Which of 8 crystals that contain chlorine has a band gap of 3.147 eV, within 0.060 eV? We calculate the band gap with LDA in ABINIT, one candidate at a time. The structures used here come from an earlier relaxation with r2SCAN+D3(BJ). The table below lists the mean atomic mass of each candidate, which is already known.

| candidate | mean atomic mass (u) |
|---|---|
| HgCl (I4/mmm) | 118.0 |
| ScCl3 (R-3) | 37.8 |
| ScAlCl6 (R3) | 35.6 |
| ZrHfCl8 (P2) | 55.3 |
| TiCl4 (P2/c) | 37.9 |
| ZrCl4 (P2/c) | 46.6 |
| HfCl4 (P2/c) | 64.1 |
| MgCl2 (R-3m) | 31.7 |

Earlier results for crystals that contain chlorine show that those with a higher mean atomic mass mostly have a smaller band gap. We use this to guide the choice.

1. First we calculate TiCl4 and obtain 2.300 eV.
2. Since we are below the target, we move to a lower mean atomic mass and try MgCl2, with a mean atomic mass of 31.7 u. This gives 5.233 eV.
3. A linear estimate gives a mean atomic mass of about 36.1 u for the target. The nearest remaining candidate is ScAlCl6 (35.6 u), which gives 3.547 eV.
4. Too high. Next is ScCl3, whose mean atomic mass is higher, at 37.8 u. Its result is 3.486 eV.

The search ends here without a hit. The rule that guided it, combined with what we computed, points to a mean atomic mass somewhere from 37.8 u to 37.9 u. There is no untried candidate in that interval, so we stop. For the record, the closest result was the one for ScCl3, at 3.486 eV.